Which of 13 crystals that contain bismuth has a maximum zone-centre phonon frequency without LO shift of 580 cm⁻¹, within 30 cm⁻¹? The maximum zone-centre phonon frequency without LO shift is calculated with SevenNet-l3i5 in SevenNet 0.13.0, one candidate at a time. Earlier calculations give the volume per atom of each candidate, as listed in the table below.

```
candidate              volume per atom (Å³)
AlGaBi2 (P3m1)                        33.45
YbMg2BiSb (P3m1)                      29.65
Li3Bi2PS6 (P-3m1)                     19.94
LiBiO2 (P6_3/mmc)                     17.51
LaSc2BiO6 (P3m1)                      13.96
BaReBi2 (I-4m2)                       31.55
ScNiBi (half-Heusler)                 20.38
Li2NbBiS6 (R-3)                       21.39
BaRuBi2 (I4/mmm)                      32.47
Al4GaBi3O12 (R3)                      10.91
B4BiP3 (Amm2)                         13.66
TaPb2BiO6 (Pmm2)                      17.55
AlRuBi2O6 (R-3)                       11.88
```

Earlier results for crystals that contain bismuth show that those with a larger volume per atom mostly have a lower maximum zone-centre phonon frequency without LO shift. This guides the choice.

Our first choice is Al4GaBi3O12, and its maximum zone-centre phonon frequency without LO shift is 729 cm⁻¹. Since the value is too high, we choose LaSc2BiO6, whose volume per atom is larger, at 13.96 Å³. Its result is 578 cm⁻¹. This is the crystal we were looking for, so the search ends here.